# Going through crystals of three elements to hit a chosen formation energy

Goal: find, among 12 crystals of three elements, a crystal with a formation energy of -1.543 eV/atom, within 0.100 eV/atom. We run revPBE+D3 in SIESTA on one candidate at a time. Earlier calculations give us the volume per atom for each candidate, listed here:

| candidate | structure | volume per atom (Å³) |
|---|---|---|
| Al3GaO6 | Cm | 9.8 |
| Na9SbP2 | Immm | 22.9 |
| MgHgI4 | P2_1/m | 40.3 |
| MgCdI4 | P2_1/m | 40.4 |
| AlGaO3 | C2/m | 10.1 |
| Al5BiP4 | I-4 | 22.4 |
| GaIn3Sb4 | P-43m | 34.4 |
| Cd2AsI | P3m1 | 33.6 |
| Li2AuCl3 | Cmcm | 18.7 |
| BiSb3Te6 | R3m | 33.6 |
| Sr2CaO3 | P-3m1 | 16.2 |
| BiSb3S6 | R3m | 25.0 |

Looking at earlier results for crystals of three elements, we see that a larger volume per atom usually comes with a higher formation energy. That tells us where to look. Starting with Sr2CaO3, the result is -2.947 eV/atom. Since the result is below the target, we pick BiSb3Te6 with its larger volume per atom of 33.6 Å³. That gives -0.173 eV/atom. From a straight line through the last two results, the target sits at about 25.0 Å³ in volume per atom. Nearest of the remaining candidates is BiSb3S6 (25.0 Å³), which gives -0.371 eV/atom. Since the result is above the target, we pick Li2AuCl3 with its smaller volume per atom of 18.7 Å³. That gives -1.379 eV/atom. If you put the results so far next to the rule that guided the search, the window for volume per atom is 16.2 Å³ to 18.7 Å³. That's where the crystal we're after should be. The trouble is that none of the remaining candidates lands there. Our nearest result is for Li2AuCl3: -1.379 eV/atom.